Aim: to find which of 12 crystals that contain yttrium has a formation energy of -1.5187 eV/atom, within 0.1000 eV/atom. The formation energy is calculated with r2SCAN in the unnamed code, one candidate at a time.

The candidates and their volume per atom, as obtained in earlier calculations, are set out below.

```
candidate   structure  volume per atom (Å³)
LaLuY2O6        I-42m                  14.7
CaY6Ag          P-6m2                  31.2
Y5Si3H       P6_3/mcm                  21.6
YBi         rock salt                  31.6
Y2TaP3O          Immm                  19.8
YMg3            Fm-3m                  24.4
Y4HfN5           I4/m                  13.9
YSc3O6         Pmn2_1                  11.1
YAlIn2O6           R3                  11.8
GdY3Sc4O12         Pm                  12.3
YGa4N5           C2/m                  10.6
YSc4BN6          P3m1                  13.8
```

Among crystals that contain yttrium, earlier calculations indicate that a larger volume per atom usually goes with a higher formation energy, and the search is guided accordingly.

1. The search starts with CaY6Ag, which gives 0.1434 eV/atom.
2. Too high. Moving to a smaller volume per atom, the search takes Y5Si3H, whose volume per atom is 21.6 Å³, and obtains -0.8218 eV/atom.
3. Linear estimate from the last two results: a volume per atom of about 14.7 Å³. The closest candidate left is LaLuY2O6, at 14.7 Å³, which gives -3.4564 eV/atom.
4. On a linear estimate the target corresponds to a volume per atom of about 19.8 Å³. Among those left, Y2TaP3O lies closest with 19.8 Å³. Its result is -1.5738 eV/atom.

This crystal is therefore the one sought, and no further candidates are examined.